The runs below seek the biaxial strain in the (010) plane at which Zr4CuAg (C2/m) has a density of 7.12 g/cm³, within 0.01 g/cm³. All of them were carried out with r2SCAN in VASP 6.6.1. Runs can be carried out at 0, +0.75, +1.5 and +2.25 % and at no other settings.

The search begins at +1.5 %, where the result is 7.18 g/cm³. The value so far was too high, and since stretching a crystal usually lowers its density, the search moved to +2.25 %, which gave 7.12 g/cm³. That result lies close enough to the target of 7.12 g/cm³, and no further runs were needed.